The goal is an in-plane stress of 0.6 GPa for In2IBr (Cm), within 0.1 GPa. We vary the biaxial strain in the (001) plane and calculate with LDA in SIESTA. Calculations are available only at -2, -1, +1 and +2 %.

A first run at +1 % yields 0.3 GPa. The value so far is too low. Since more stretching needs more tensile stress, the next run uses +2 %. It gives 0.6 GPa. The result lies within the tolerance. The search ends after two runs.